The question taken up next concerns BN (P6_3/mmc): which strain along [11-20] under uniaxial stress gives it a band gap of 5.012 eV, to within 0.008 eV? It is settled by calculations with G0W0@PBE in VASP. For the structures themselves, a prior relaxation with rev-vdW-DF2 was used. Calculations are available at -2, -1, 0, +1 and +2 % and at no other settings.

A first calculation is made at -2 % and returns 5.182 eV. The first run was placed at one end of the range of settings, and its result came out too high. Only settings on one side are left to try, so the search moves to 0 %, which gives 5.116 eV.

Fitting a straight line to the last two runs gives an estimate of about +3.2 % for the target. With +2 % as the nearest available setting, the result is 5.017 eV. With this result inside the tolerance, the search stops here, having taken three runs.